Suppose we need the pressure of TaTe (CsCl type) to be -0.3 GPa, within 1.0 GPa. We find the volume per atom that achieves this by calculating with PBE in VASP at one setting after another. The available settings are 19.202, 19.386, 19.602, 20.018, 21.203 and 23.659 Å³. Any answer therefore has to be one of these values.

To start, we try 19.602 Å³, which gives 3.2 GPa. The result so far is too high. Since a smaller volume means a higher pressure, the next setting should lie on the side that corrects this, so we ran 23.659 Å³, which gave -16.6 GPa. The last two runs define a straight line, and it meets the target at about 20.32 Å³. Since 20.018 Å³ is the nearest setting we can use, we run there and find 0.0 GPa. This result meets the target within the tolerance, so we stopped the search at this point.

Here are the same runs again as a table, in the order in which they were made.

\begin{tabular}{lr}
\hline
volume per atom (Å³) & pressure (GPa) \\
\hline
19.602 & 3.2 \\
23.659 & -16.6 \\
20.018 & 0.0 \\
\hline
\end{tabular}